The question here is what share of Mg replaced by Zn brings the volume per atom of MgSiN2 (Pna2_1) to 10.809 Å³, to within 0.010 Å³. Calculations with PET-OMat-S in UPET 0.3.1 answer it. For this check, the available settings are 0, 25, 50, 75 and 100 %, so the answer has to come from one of those.

At 75 % the result is 10.641 Å³. The value is below the target, but one run says nothing about the slope. A second run at 50 % gives 10.708 Å³. The value is closer but not there yet, so 0 % is next. It gives 10.853 Å³. A straight line through the last two runs reaches the target at about 15 %. The nearest available setting is 25 %, which gives 10.780 Å³. Neither 0 % nor 25 % gets within the tolerance, although the target of 10.809 Å³ lies between their results and the two settings are neighbours. Closest result: 10.780 Å³, from 25 %. By linear interpolation the target corresponds to about 15 %.